## Pressure required for a given mean nearest-neighbour distance of RbScTi2O6 (I-42m)

This section determines, by PET-MAD-S 1.6 calculations in UPET, the pressure that brings the mean nearest-neighbour distance of RbScTi2O6 (I-42m) to 2.032 Å within 0.001 Å. Runs can be performed at 0, 2.5, 5 and 10 GPa, and at no other setting.

The first run, at 0 GPa, gives 2.060 Å.

The setting 5 GPa is chosen next, since the value so far is too high and pressure usually brings the atoms closer together. The calculation at 5 GPa gives 2.045 Å.

A straight line through the last two runs reaches the target at about 9.3 GPa. The nearest available setting is 10 GPa, which gives 2.031 Å.

The deviation from 2.032 Å is within the tolerance. The search is complete after three runs.